# Searching crystals that contain tungsten for a target elastic constant C11

The task is to find, among 11 crystals that contain tungsten, a crystal whose elastic constant C11 lies within 10.00 GPa of 621.50 GPa. Candidates are calculated one after the other with PBEsol in the unnamed code.

The table below collects the volume per atom of the candidates, as found in earlier calculations.

| candidate | structure | volume per atom (Å³) |
|---|---|---|
| WB3 | R-3m | 9.07 |
| TaWMoP3 | R3 | 14.60 |
| WMo7N8 | P-6m2 | 9.84 |
| Re3W | P4/mmm | 14.91 |
| NbAlWC | P-6m2 | 13.66 |
| WMo3N4 | P-3m1 | 9.85 |
| HfRuWC | P-6m2 | 13.56 |
| Nb2W3 | I4/mmm | 16.30 |
| TaW2Mo | Heusler | 15.99 |
| TiTaWC3 | I4mm | 10.37 |
| WN2 | P-6m2 | 9.42 |

Since earlier results for crystals that contain tungsten show that those with a larger volume per atom mostly have a lower elastic constant C11, the volume per atom of each candidate offered a guide to where its elastic constant C11 would lie.

Starting with WMo3N4, the calculation gives 659.47 GPa.

This is above the target, and TiTaWC3 is chosen next for its larger volume per atom of 10.37 Å³. It yields 628.23 GPa.

This is the crystal sought, since its result meets the target of 621.50 GPa.